### Search over pressure for the wanted lattice parameter a of AsF5 (I4/m)

This part of the work searches over pressure for AsF5 (I4/m) until its lattice parameter a matches 6.192 Å to within 0.020 Å, using SevenNet-l3i5+D3(BJ) calculations in SevenNet. The available settings are 0, 0.5, 1, 1.5 and 2 GPa, and nothing in between can be run.

The first run, at 0 GPa, gives 6.583 Å. Our current value is too high, and pressure usually shortens the lattice parameters. That tells us which side to search, so the next setting was 1 GPa, giving 6.347 Å. The linear estimate from the two most recent runs is about 1.66 GPa, so we went to the nearest available setting, 1.5 GPa. That gives 6.265 Å. Following a straight line through the last two runs, the target should be near 1.95 GPa. At 2 GPa, the nearest setting available, we get 6.193 Å. This meets the target of 6.192 Å within the tolerance, and the search is finished.